Among 14 crystals that contain indium, we looked for a band gap of 1.32 eV to within 0.07 eV, calculating one candidate at a time with r2SCAN in GPAW 26.7.0. The crystal structures had been relaxed with PBEsol before these calculations. We used the known mean atomic mass of the candidates, listed here.

```json
[
  {"candidate": "GaInAsP (I2_12_12_1)", "mean atomic mass (u)": 72.61},
  {"candidate": "AlInCdTe4 (I-4)", "mean atomic mass (u)": 109.23},
  {"candidate": "In2SbP (P3m1)", "mean atomic mass (u)": 95.59},
  {"candidate": "Ga3In3Sb2As4 (Cm)", "mean atomic mass (u)": 91.40},
  {"candidate": "Zr2InCoNi (Cmmm)", "mean atomic mass (u)": 82.98},
  {"candidate": "In2BAs3 (P3m1)", "mean atomic mass (u)": 77.54},
  {"candidate": "AlInAu2S4 (P222_1)", "mean atomic mass (u)": 83.00},
  {"candidate": "ScGa3In2N6 (P31m)", "mean atomic mass (u)": 47.32},
  {"candidate": "ScAlGa2In2N6 (Cm)", "mean atomic mass (u)": 43.76},
  {"candidate": "AlGaInP3 (P3m1)", "mean atomic mass (u)": 50.74},
  {"candidate": "Ga4InBN6 (P3m1)", "mean atomic mass (u)": 40.71},
  {"candidate": "AlInSbAs (R3m)", "mean atomic mass (u)": 84.62},
  {"candidate": "GaInP2 (Pm)", "mean atomic mass (u)": 61.62},
  {"candidate": "YScInN3 (P3m1)", "mean atomic mass (u)": 48.45}
]
```

Among crystals that contain indium, a higher mean atomic mass had mostly gone with a smaller band gap in earlier results, and we chose candidates accordingly.

1. The search began with Ga3In3Sb2As4. Its band gap was 0.18 eV.
2. The result fell short of the target, so we went to AlGaInP3, whose mean atomic mass of 50.74 u is lower. It gave 1.57 eV.
3. Following a straight line through the last two points, we aimed for a mean atomic mass of about 58.05 u. The nearest remaining crystal, GaInP2 at 61.62 u, gave 1.34 eV.

This crystal met 1.32 eV, which ended the search after three runs.